Determination of the biaxial strain in the (0001) plane required for a target volume per atom in TaMo3S8 (P-6m2)

Calculations at the PBE+D3(BJ) level with GPAW 26.7.0 were used to find the biaxial strain in the (0001) plane for which the volume per atom of TaMo3S8 (P-6m2) equals 18.042 Å³ to within 0.070 Å³. The search is limited to the values 0, +1.5, +3 and +4.5 %, at which calculations can be performed.

A first run at 0 % gave 17.630 Å³.

The value obtained so far was too low. Since stretching a crystal usually gives it more volume, the search moved to +3 %, which gave 18.548 Å³.

A linear estimate from the previous two runs suggests +1.3 %. Accordingly, +1.5 % was chosen as the nearest available setting, yielding 18.087 Å³.

The target of 18.042 Å³ is thus met within the tolerance, and the search was concluded after three runs.